Our task is to find, among 8 crystals of space group R32, a crystal whose formation energy equals -2.369 eV/atom within 0.100 eV/atom. Calculations with PBE in VASP are carried out for one candidate at a time. Earlier work has established the volume per atom of all candidates. The values are as follows.

| candidate | volume per atom (Å³) |
|---|---|
| LuYO3 | 14.40 |
| Cs3Rb5Pb2Cl12 | 37.46 |
| Sc2PbB2Se7 | 34.62 |
| ZrCdO3 | 13.74 |
| Sc4Se3O3 | 17.50 |
| Sc4S3O3 | 16.16 |
| BaSc2HfO6 | 13.57 |
| K2Si3C | 28.37 |

Since earlier results for crystals of space group R32 show that a larger volume per atom mostly accompanies a higher formation energy, we let the volume per atom guide the choice.

The search starts at BaSc2HfO6, whose calculated formation energy is -3.173 eV/atom. The result falls short of the target. We therefore turn to Sc4Se3O3, whose volume per atom is larger at 17.50 Å³, and obtain -2.312 eV/atom. The result matches the target of -2.369 eV/atom within the tolerance, so this is the crystal we were looking for.